Finding a maximum zone-centre phonon frequency without LO shift match among crystals that contain gold

Goal: among 10 crystals that contain gold, find one with a maximum zone-centre phonon frequency without LO shift of 120.0 cm⁻¹, within 10.0 cm⁻¹. Maximum zone-centre phonon frequency without LO shift is calculated one candidate at a time with SevenNet-l3i5 in SevenNet 0.13.0.

Earlier calculations supply mean nearest-neighbour distance for all candidates, listed below.

```
candidate          structure  mean nearest-neighbour distance (Å)
Zn4Cu2AuRh              Pmmm                               2.6247
Cu2AuPt                F-43m                               2.6790
In8AuSb                 C222                               2.9226
Li2Zn2AgAu             P-6m2                               2.6089
Mg2Zn2AgAu             P-6m2                               2.7369
AuPdSn4               P4/mmm                               2.8573
Cd2AuPtPb2              F222                               2.9470
AuSn2Sb2                Aea2                               2.8740
CuAu2Sn3                R-3c                               2.7363
LaAuO3      cubic perovskite                               2.2498
```

Among crystals that contain gold, earlier results link a larger mean nearest-neighbour distance to a lower maximum zone-centre phonon frequency without LO shift in most cases. The search uses this to pick the next candidate.

Starting with Zn4Cu2AuRh, the maximum zone-centre phonon frequency without LO shift comes out as 205.2 cm⁻¹.

The result is above target, so CuAu2Sn3, with a larger mean nearest-neighbour distance of 2.7363 Å, is next. It gives 166.9 cm⁻¹.

A straight line through the last two results puts the target at a mean nearest-neighbour distance of about 2.8730 Å. Closest remaining: AuSn2Sb2 (2.8740 Å), giving 115.2 cm⁻¹.

Match found after three runs: this is the crystal that was sought.